### Determination of the share of In replaced by Al that yields a prescribed lattice parameter a in GaIn2Te3 (C2/m)

For GaIn2Te3 (C2/m), the share of In replaced by Al giving a lattice parameter a of 14.06 Å within 0.02 Å is searched for, using LDA as implemented in CP2K. The settings considered here are restricted to 0, 25, 50, 75 and 100 %.

The first run, at 25 %, yields 14.02 Å.
This value is too low, and a single run does not show in which direction to proceed, so a second run is made at 75 %. It gives 13.79 Å.
As the last step led away from the target, the setting is moved the other way, to 0 %, resulting in 14.06 Å.
This lies within the tolerance, and the search was concluded after three runs.